**Selecting from crystals of three elements by density**

Calculations with SevenNet-0 in SevenNet were made, one candidate at a time, to find which of 14 crystals of three elements reached a density of 4.23 g/cm³, within 0.20 g/cm³. The search made use of the mean atomic mass, known for every candidate, as listed in the following table.

\begin{tabular}{lr}
\hline
candidate & mean atomic mass (u) \\
\hline
In2Ni3Bi2 (C2/m) & 117.67 \\
HfTi3N4 (P4/mmm) & 47.26 \\
V4GaS8 (F-43m) & 40.77 \\
Ba2TeO (P3m1) & 104.56 \\
ZrTi3O8 (C222) & 30.23 \\
YNiSb (half-Heusler) & 89.79 \\
BaPd2As2 (P4/mmm) & 100.00 \\
Ti2N2O (Cmc2\_1) & 27.95 \\
Fe2Co3Ni3 (R-3m) & 58.07 \\
LiGa2Ir (Heusler) & 84.65 \\
VMoC2 (P-3m1) & 42.73 \\
In3TlAs4 (P3m1) & 106.07 \\
FeNiSi2 (P2\_1) & 42.68 \\
Li6Ga5Cd (P3m1) & 41.89 \\
\hline
\end{tabular}

Previous results for crystals of three elements indicated that the mean atomic mass and the density mostly rose together, with a higher mean atomic mass usually meaning a higher density. This informed the selection. Starting with In3TlAs4, the density was found to be 5.78 g/cm³. This was too high, so a crystal with a lower mean atomic mass was tried next: LiGa2Ir, with a mean atomic mass of 84.65 u. It gave 9.89 g/cm³. For LiGa2Ir the result went the wrong way, which showed that the mean atomic mass alone did not determine the outcome. The search was nevertheless continued. To bring the value down, the search moved to a lower mean atomic mass: Ti2N2O, with 27.95 u, gave 2.82 g/cm³. A straight line through the last two results placed the target at a mean atomic mass of about 39.26 u. Of the remaining candidates, V4GaS8 came nearest, with 40.77 u, and gave 3.81 g/cm³. A linear estimate from the last two results put the target near a mean atomic mass of 46.21 u. The closest remaining candidate was HfTi3N4 (47.26 u), which gave 7.68 g/cm³. Based on a linear estimate from the last two results, the target corresponded to a mean atomic mass of about 41.47 u. Next came Li6Ga5Cd, the nearest remaining candidate (41.89 u), which gave 4.39 g/cm³. With this result the crystal being looked for had been found, after six runs.